The aim here is to find the biaxial strain in the (0001) plane at which SrPtTeO6 (P312) has a volume per atom of 14.182 Å³, give or take 0.030 Å³, using calculations with vdW-DF3-opt1 in Quantum ESPRESSO 7.5. Only certain settings are open to the calculations here, namely -4.5, -3, -1.5 and 0 %.

The first run, at -3 %, gives 13.839 Å³. At this point the value is too low. It is well established that stretching a crystal usually gives it more volume, so -1.5 % is the sensible next step. It gives 14.019 Å³.

Drawing a straight line through the two most recent results puts the target near -0.1 %. We run at 0 %, the closest setting on offer, and get 14.190 Å³. This falls within the tolerance of the target, and the search ends after three runs.